Finding the right pressure for the density of GaSn3 (Fm-3m)

Which pressure puts the density of GaSn3 (Fm-3m) at 7.209 g/cm³, allowing 0.040 g/cm³ either way? Runs with PBE in GPAW provide the answer. The calculations could be run only at 0, 1.5, 3 and 6 GPa.

A first run at 6 GPa returns 7.541 g/cm³. The value stands too high at this point. Because pressure raises the density, the right move is clear. The search goes to 1.5 GPa. There it finds 7.012 g/cm³. The last two runs define a straight line. It hits the target at roughly 3.2 GPa. At 3 GPa, the nearest setting, the value is 7.203 g/cm³. That counts as a match for 7.209 g/cm³. The search stops after three runs.